At what biaxial strain in the (001) plane does the mean nearest-neighbour distance of Si7Ge3 (Imm2) reach 2.349 Å, to within 0.002 Å? This is answered with a series of PET-OMAD-S calculations in UPET. Runs are possible at -1.5, 0, +1.5 and +3 % and at no other setting.

The search begins with a run at 0 %. The result is 2.360 Å. At this point the result is too high. It is known that stretching a crystal usually moves its atoms apart, so the search moves to -1.5 %, obtaining 2.348 Å. As this falls within the tolerance, the search is complete after two runs. Interpolated between runs, the exact value of 2.349 Å corresponds to about -1.37 %.